## Adjusting strain along [010] under uniaxial stress to reach a chosen volume per atom in TiCoSi (Pnma)

The volume per atom of TiCoSi (Pnma) should come to 13.17 Å³ (tolerance 0.01 Å³). The strain along [010] under uniaxial stress is varied, and each setting is calculated with PBE in VASP 6.6.1. Calculations are limited to -3, -1.5, 0, +1.5 and +3 %.

At 0 % the result is 13.02 Å³. Current value too low. As stretching a crystal usually gives it more volume, +1.5 % is the setting to try now. It gives 13.10 Å³. The last two runs, joined by a straight line, put the target near +2.8 %. Next is +3 %, the nearest available, with 13.17 Å³. Close enough to 13.17 Å³. Stopped after three runs.